We look for a density of states near the Fermi level of 0.567 states/eV per atom, within 0.020 states/eV per atom, among 14 crystals that contain niobium, calculating one candidate at a time with rev-vdW-DF2 in VASP 6.6.1. All structures had first been relaxed with a separate method, PBE+D3(BJ). The mean atomic mass of every candidate is already known:

```
candidate           mean atomic mass (u)
NbPBr (P-6m2)                       67.9
NbSeS (R3m)                         68.0
NbMoSeS3 (P3m1)                     60.7
NbWTeS3 (P3m1)                      83.4
NbPI (P-6m2)                        83.6
NbPF (P-6m2)                        47.6
NbBiAs2Cl2 (P-6m2)                  87.1
TaNbPdS6 (Cm)                       63.6
NbReSeS3 (P3m1)                     75.7
NbSe2 (P6_3/mmc)                    83.6
Nb2TeSeS2 (P3m1)                    76.1
NbReTe2S2 (P-6m2)                   99.7
NbPCl (P-6m2)                       53.1
NbVSnS6 (Cm)                        50.5
```

Earlier results show a rule for crystals that contain niobium: if the mean atomic mass is higher, the density of states near the Fermi level is mostly higher too. The choice follows this rule. The first candidate is TaNbPdS6, with a density of states near the Fermi level of 0.163 states/eV per atom. The result is below the target, so we move to a higher mean atomic mass. The crystal NbBiAs2Cl2, at 87.1 u, gives 0.554 states/eV per atom. That is close enough to the target of 0.567 states/eV per atom, so this crystal is the answer.